The aim was a density of 4.194 g/cm³ for ScVSi2 (Pmn2_1), with a tolerance of 0.010 g/cm³, reached by varying the biaxial strain in the (001) plane. All runs were done in VASP at the PBE level. Runs were available for -2, -1, 0, +1 and +2 %, and only for these.

A first run was made at 0 %. It gave 4.079 g/cm³. -1 % was run next and gave 4.137 g/cm³. It lay on the side indicated by physics, since stretching a crystal usually lowers its density and the value so far had been too low. A linear estimate from the last two runs put the target at about -2.0 %. The run was made at -2 %, the closest setting available, and gave 4.195 g/cm³. This was within the tolerance, and the search ended after three runs.